# Finding the pressure that gives TiPtS4 (P2/m) the wanted density

For TiPtS4 (P2/m), I searched for the pressure that gives a density of 6.14 g/cm³, within 0.03 g/cm³. The runs used PBE+D3(BJ) in VASP 6.6.1. The runs are limited to 0, 1.5, 3 and 4.5 GPa.

At 0 GPa, the first result is 5.65 g/cm³. The current value is too low. The relevant fact here is that pressure raises the density. Following it, the next setting is 3 GPa. That run gives 6.01 g/cm³. From the last two runs, a linear estimate gives about 4.1 GPa. The closest available choice is 4.5 GPa. The result there is 6.15 g/cm³. That is within the tolerance, so the search stops here.